The runs below search 12 crystals of space group P3m1 for one with a bulk modulus of 188 GPa, within 6 GPa. Candidates are taken in turn, and each is calculated with PET-OMAD-S in UPET. Earlier calculations give the mean nearest-neighbour distance of each candidate, and these values are listed in the following table.

| candidate | mean nearest-neighbour distance (Å) |
|---|---|
| BeCdSeS | 2.2571 |
| Al2Ga3InP6 | 2.3774 |
| Zn6Te2SeS3 | 2.3891 |
| MgTiAlInN4 | 2.0030 |
| AlIn2N3 | 2.0281 |
| Mg2CdAsP | 2.6526 |
| Al4Ga2As3N3 | 2.0838 |
| Zn4TeSe2S | 2.4220 |
| VWSi2C4 | 1.9092 |
| TaNb3Si2C6 | 1.9892 |
| Al2B6AsP7 | 2.0329 |
| InAgSn | 2.8718 |

In earlier results for crystals of space group P3m1, a lower bulk modulus mostly appears together with a larger mean nearest-neighbour distance, and the search used this relation to decide which candidates to calculate.

A first calculation, for Al4Ga2As3N3, returns 97 GPa.

The value falls short, so VWSi2C4 is calculated next, as its mean nearest-neighbour distance of 1.9092 Å is smaller. This gives 219 GPa.

According to a linear estimate based on the last two results, a mean nearest-neighbour distance of about 1.9536 Å should meet the target. Of the remaining candidates, TaNb3Si2C6 lies closest at 1.9892 Å, and the calculation returns 202 GPa.

A straight line through the last two results puts the target at a mean nearest-neighbour distance of about 2.0551 Å. Of the candidates left, Al2B6AsP7 comes closest, with 2.0329 Å, and gives 126 GPa.

The result is too low. A crystal with a smaller mean nearest-neighbour distance is chosen next, namely MgTiAlInN4, with 2.0030 Å, and the calculation gives 169 GPa.

The search ended after five runs without a match. Taken together, the results so far and the rule that guided the search point to a crystal with a mean nearest-neighbour distance between 1.9892 Å and 2.0030 Å, but none of the untried candidates falls in that range. The closest result was that of TaNb3Si2C6, at 202 GPa.